## The mean nearest-neighbour distance of La2ScAlO6 (P4/mmm) as a function of pressure

The question for La2ScAlO6 (P4/mmm) is at which pressure its mean nearest-neighbour distance reaches 2.065 Å, within 0.002 Å. We answer it with SevenNet-l3i5 calculations in SevenNet. We cannot choose the setting freely, because runs are possible only at 0, 2.5, 5, 7.5 and 10 GPa.

At 10 GPa, the starting point, the result is 2.048 Å. As pressure usually brings the atoms closer together, and the present value is too low, the search moves towards 7.5 GPa. With this setting we obtain 2.057 Å.

A straight line through the last two runs reaches the target at about 5.3 GPa. The nearest setting available is 5 GPa, which gives 2.065 Å. This result is close enough to the target of 2.065 Å, and the search stops after three runs.

The following table summarises the runs made, keeping the order in which they were done.

```
pressure (GPa)	mean nearest-neighbour distance (Å)
10	2.048
7.5	2.057
5	2.065
```